The question is which of 12 crystals of four elements has a density of 7.2 g/cm³, within 0.2 g/cm³. The density is calculated with SevenNet-0 in SevenNet, one candidate at a time.

The following table lists the candidates with the mean atomic mass of each, taken as known.

```
candidate	mean atomic mass (u)
TiMoSi2Ge2 (F222)	57.54
Mg3FeSi2O8 (Pmc2_1)	22.35
Ga3InBiAs3 (Amm2)	94.72
Mg2ZnCdS4 (R-3m)	44.33
CaCdC2O6 (R-3)	27.25
HfSiGe4N8 (R3m)	43.51
Zr4Hf2CN5 (P3m1)	66.99
Hf2TiWC4 (C2/m)	79.59
ZrHfSi2O8 (P-4m2)	37.82
Sr2ZrHfO6 (I4/m)	54.09
ScNbPb2O6 (Pmm2)	64.83
ZrRu2Pb3O9 (Cmmm)	70.60
```

Among crystals of four elements, a higher mean atomic mass has generally gone together with a higher density in earlier results, which helps to decide which candidate to try.

The calculation for ZrRu2Pb3O9, the first candidate, yields a density of 8.6 g/cm³.

To bring the result down, a crystal with a lower mean atomic mass is needed, and TiMoSi2Ge2, with a mean atomic mass of 57.54 u, gives 6.4 g/cm³.

A straight line through the last two results puts the target at a mean atomic mass of about 62.29 u. Of the candidates left, ScNbPb2O6 comes nearest, at 64.83 u, and gives 7.3 g/cm³.

The value is close enough to the target of 7.2 g/cm³, so the search ends with this crystal.